Here is our question. Which of 11 crystals that contain nitrogen has a density of 5.6 g/cm³, within 0.4 g/cm³? We calculate the density for one candidate at a time, using optB86b-vdW in VASP.

Before starting, look at the mean atomic mass. The table gives it for all candidates.

```
candidate  structure  mean atomic mass (u)
ScN        rock salt                  29.5
Sc2AlN3       I4/mmm                  26.5
In4As3N        P-43m                  87.3
Ta2WN3          Amm2                  98.0
InN        rock salt                  64.4
Ta2NbCN2        P3m1                  82.5
B2PN           P-6m2                  16.7
Ta2VN3           R32                  75.8
WMoN2           Pmm2                  77.0
BSbN2          P-6m2                  40.1
TiSiN2O           Cc                  24.0
```

The mean atomic mass is a good guide here. For crystals that contain nitrogen, earlier results show that a higher mean atomic mass mostly means a higher density. We choose candidates with this in mind.

Let us begin with ScN. Its density is 4.3 g/cm³. This result is too low. So we pick a crystal with a higher mean atomic mass. We choose BSbN2, whose mean atomic mass is 40.1 u. It gives 5.5 g/cm³. That is a match. The crystal meets the target of 5.6 g/cm³, and the search ends after two runs.